## K2HBrO (P2_1/m): adjusting biaxial strain in the (010) plane to reach a given band gap

At what biaxial strain in the (010) plane does K2HBrO (P2_1/m) have a band gap of 3.858 eV, to within 0.006 eV? I find out with calculations in SIESTA, using vdW-DF-cx. Calculations can be done at -1.6, -0.8, 0, +0.8 and +1.6 % and at no other settings.

Beginning with 0 %, I get 3.826 eV. That is too low, and one run does not show which way to go, so I make a second run at +0.8 %. It gives 3.795 eV. On a straight line through the last two runs the target lies at about -0.83 %, so I go to -0.8 %, the nearest setting on offer. It gives 3.857 eV. This meets the target of 3.858 eV within the tolerance, so no further run is needed.